Finding the share of S replaced by Se that gives FeS2 (Pnnm) a target density

The task is to find the share of S replaced by Se that gives FeS2 (Pnnm) a density of 7.43 g/cm³, to within 0.10 g/cm³. The runs use PBEsol in VASP 6.6.1. Calculations are available only at the following settings: 0, 25, 50, 75 and 100 %.

At 25 %, the result is 5.77 g/cm³.
This is too low, and one run does not show which way to go. A second run at 0 % gives 5.10 g/cm³.
That moved away from the target. A run on the other side, at 50 %, gives 6.39 g/cm³.
A straight line through the last two runs reaches the target at about 90 %. The nearest available setting is 100 %, which gives 7.44 g/cm³.
The search is complete, since the result now meets the target of 7.43 g/cm³ within the tolerance. It used four runs.